### A target density among crystals that contain tungsten

This search looks for a density of 7.60 g/cm³, within 0.40 g/cm³, among 12 crystals that contain tungsten. Each candidate is calculated in turn with AM05 in Quantum ESPRESSO 7.5. We list the candidates together with their known mean atomic masses.

| candidate | mean atomic mass (u) |
|---|---|
| WO2 (P4_2/mnm) | 71.9 |
| NiW3 (Fm-3m) | 152.6 |
| Ba2CdWO6 (Fm-3m) | 66.7 |
| BaWO3 (cubic perovskite) | 73.8 |
| AgW3 (Fm-3m) | 164.8 |
| NbWMo2 (P4/mmm) | 117.2 |
| WN (WC type) | 98.9 |
| Ba2MnWO6 (Fm-3m) | 60.9 |
| WO3 (P4/nmm) | 58.0 |
| WN (P6_3/mmc) | 98.9 |
| CoW3 (Fm-3m) | 152.6 |
| WSi2 (I4/mmm) | 80.0 |

Earlier results for crystals that contain tungsten show that a higher mean atomic mass mostly goes with a higher density. This trend guides the choice of candidates. We compute WO3 first and obtain 6.85 g/cm³. The result is too low. We therefore pick a crystal with a higher mean atomic mass: Ba2CdWO6, at 66.7 u. It gives 7.62 g/cm³. It matches 7.60 g/cm³ within the tolerance. The search ends after two runs.